# Identifying a crystal of specified formation energy among crystals that contain titanium

Which of 10 crystals that contain titanium has a formation energy of −1.906 eV/atom, to within 0.100 eV/atom? To answer this, candidates are calculated one after another with PBEsol in VASP.

The candidates and their volume per atom, as known from earlier calculations, are given in the table below.

```
candidate      structure  volume per atom (Å³)
Ti4AsC             I-4m2                16.151
TiW4                C2/m                15.607
TiMoSnC             Pmm2                17.329
Ti2TaVO8            Pmm2                17.117
Ti2MnAl2FeNi2      P-4m2                12.184
TiNbW2Si4           Pmm2                14.716
Ti3Zn2W           P4/mmm                15.279
Hf3TiO8            I-42m                10.656
HfTi2SiC4           P3m1                12.798
TiW2MoSi8           Cmmm                13.456
```

Among crystals that contain titanium, a larger volume per atom has in earlier results mostly gone with a higher formation energy, and the selection is guided accordingly.

The first calculation, for Ti3Zn2W, gives −0.171 eV/atom. This is too high, so a crystal with a smaller volume per atom is taken next. The choice is Ti2MnAl2FeNi2, with a volume per atom of 12.184 Å³, and it gives −0.510 eV/atom. As the result exceeds the target, the next candidate should have a smaller volume per atom. Hf3TiO8, at 10.656 Å³, is chosen and yields −3.519 eV/atom. No untried candidate has a volume per atom between 10.656 Å³ and 12.184 Å³, which is the range indicated by the results so far and by the rule guiding the search. The search is therefore closed after three runs. The closest result was −0.510 eV/atom, for Ti2MnAl2FeNi2.